## Setting the in-plane stress of TiAlCoMo (Pmmm) through the choice of biaxial strain in the (010) plane

Question: at which biaxial strain in the (010) plane does the in-plane stress of TiAlCoMo (Pmmm) reach 4.0 GPa, within 0.8 GPa? We answer it with calculations using PET-OMat-S in UPET. The available settings are -3, -1.5, +1.5 and +3 %. There are no runs at any other setting.

At +3 %, the result is 7.1 GPa. Current value: too high. The physics says that more stretching needs more tensile stress, so the next setting is +1.5 %, and it yields 3.7 GPa. That is close enough to 4.0 GPa, within the tolerance, so the search ends after two runs. If we interpolate between runs, the value 4.0 GPa falls at about +1.63 %.